The strain along [0001] under uniaxial stress at which the volume per atom of AlCu (R-3m) reaches 13.082 Å³ within 0.010 Å³ is sought. It is determined by EAM calculations with LAMMPS. The settings available for runs are limited to -1.2, 0, +1.2 and +2.4 %.

A first run is made at 0 %, giving 12.983 Å³. It is known that stretching a crystal usually gives it more volume. With the current value too low, +2.4 % was therefore chosen next, and 13.171 Å³ was obtained. A linear estimate from the last two runs puts the target near +1.3 %. At +1.2 %, the closest setting available, 13.076 Å³ is obtained. This is within the tolerance, and the search ends.